Here the thickness of a film with (001) faces is varied until the mean nearest-neighbour distance of NiSi (Pnma) lies within 0.001 Å of 2.284 Å. Every run uses SevenNet-l3i5 and the program SevenNet. We are restricted to the settings 5.6, 8.5, 11.3 and 14.1 Å, since runs are possible at these and at no others.

At 11.3 Å the calculation gives 2.288 Å. We are above the target, but with only one point we cannot say which way to move. A run at 5.6 Å gives 2.281 Å. With the target bracketed by 5.6 Å and 11.3 Å, the next trial is at 8.5 Å, which returns 2.284 Å. This lies within the tolerance, so we are finished after three runs.